We want a density of 2.777 g/cm³ for Al (P6_3/mmc), within 0.010 g/cm³. The setting to change is the pressure. All runs are PBEsol calculations in GPAW 26.7.0. The choice is limited to 0, 1.5, 3 and 6 GPa. A run at a setting in between is not possible.

Our first calculation is at 0 GPa. It yields 2.747 g/cm³.

The last run gives a value that is too low. The next setting follows from the fact that pressure raises the density. It is 1.5 GPa, and it gives 2.797 g/cm³. The search ends without a match. The settings 0 GPa and 1.5 GPa are next to each other, and 2.777 g/cm³ lies between their results. Both miss the tolerance. 1.5 GPa comes closest, at 2.797 g/cm³. Linear interpolation between the two gives about 0.9 GPa.